### Selecting from crystals of three elements by minimum direct gap

Which of 15 crystals of three elements reaches a minimum direct gap of 0.409 eV, within 0.090 eV? We answer this with r2SCAN+rVV10 in VASP, calculating one candidate at a time. We take the crystal structures from relaxations carried out with rev-vdW-DF2. The following table gives the known mean atomic mass for all candidates.

```
candidate	mean atomic mass (u)
WMoS4 (P-6m2)	68.01
B3PN2 (C2/m)	15.24
Al2B3N5 (Fmm2)	15.64
Ge3SnCl8 (P-6m2)	51.68
HfWO5 (Pmc2_1)	63.19
WMoSe4 (P-6m2)	99.28
AlBiO3 (P4mm)	56.79
Sc2Ge2S5 (P-3m1)	43.94
WMoO4 (P-6m2)	57.30
WMoO6 (Pm)	46.97
ZnPbSe2 (P-6m2)	107.63
Ge3SnSe4 (P2_1/m)	81.56
WMo3O8 (P-6m2)	49.97
LiSbO2 (P4mm)	40.17
Bi2TeSe2 (R-3m)	140.70
```

Earlier results for crystals of three elements show that those with a higher mean atomic mass mostly have a smaller minimum direct gap. This guides the choice among the candidates.

For WMoO4, the first candidate, the calculation yields 1.464 eV. Since the value is too high, we move to a higher mean atomic mass and calculate ZnPbSe2 (107.63 u), which yields 0.470 eV. The result falls within the tolerance of the target, so this crystal is the one sought, found after two runs.